Finding the thickness of a film with (100) faces that gives NaAg2SbS4 (I-42m) a chosen electron affinity

This example asks at which thickness of a film with (100) faces the electron affinity of NaAg2SbS4 (I-42m) equals 4.780 eV, to within 0.030 eV. We answer it by calculations in GPAW with LDA. Calculations are available only at the following settings: 6.1, 9.1, 12.1 and 15.2 Å.

We start at 12.1 Å and obtain 4.680 eV. This is too low, and a single run does not show which way to go. So a second run is made at 9.1 Å. It gives 4.565 eV.

Since the last step went the wrong way, we switch to the other side. At 15.2 Å the result is 4.791 eV. This lies close enough to the target, and we stop here.